## Matching a required minimum direct gap within crystals that contain tin

The search covers 11 crystals that contain tin and seeks a minimum direct gap of 0.74 eV, within 0.04 eV. The minimum direct gap of each candidate is calculated separately with LDA in SIESTA. The crystal structures used in these calculations had previously been relaxed with PBE+D3(BJ). For all candidates, the mean atomic mass is already available, as listed below.

<table>
<tr><th>candidate</th><th>structure</th><th>mean atomic mass (u)</th></tr>
<tr><td>HfSn2SeS5</td><td>Cm</td><td>72.8</td></tr>
<tr><td>ZnCdSn2O4</td><td>P4mm</td><td>59.9</td></tr>
<tr><td>SnO</td><td>Cmc2_1</td><td>67.4</td></tr>
<tr><td>ZnSnSe2</td><td>R3m</td><td>85.5</td></tr>
<tr><td>Sn3PbO4</td><td>P4mm</td><td>78.4</td></tr>
<tr><td>Sn3SeS5</td><td>R3</td><td>66.2</td></tr>
<tr><td>ZrSn3Se6S2</td><td>P3m1</td><td>82.1</td></tr>
<tr><td>Sn4SeS7</td><td>P3m1</td><td>64.9</td></tr>
<tr><td>MgZnSn2O4</td><td>P4mm</td><td>48.9</td></tr>
<tr><td>SnSe2</td><td>CdI2 type</td><td>92.2</td></tr>
<tr><td>MgSn3O4</td><td>P4mm</td><td>55.6</td></tr>
</table>

Among crystals that contain tin, a higher mean atomic mass mostly goes with a smaller value of minimum direct gap, according to earlier results. The search makes use of this.

For SnSe2, the first candidate, the calculation gives 0.52 eV. Too low a value calls for a lower mean atomic mass, so ZnSnSe2 (85.5 u) follows. It gives 0.76 eV. This is the crystal that was looked for, and the search ends.